At which strain along [111] under uniaxial stress does the volume per atom of NbC (zinc blende) reach 14.362 Å³, within 0.005 Å³? Calculations with PBE in CP2K answer this. Calculations can be done at -0.75, 0, +0.75 and +1.5 % and at no other setting.

At +0.75 %, the first run gives 14.325 Å³.

It is known that stretching a crystal usually gives it more volume. With the current value too low, the search continues at +1.5 %, which yields 14.360 Å³.

This is within the tolerance, and the search ends.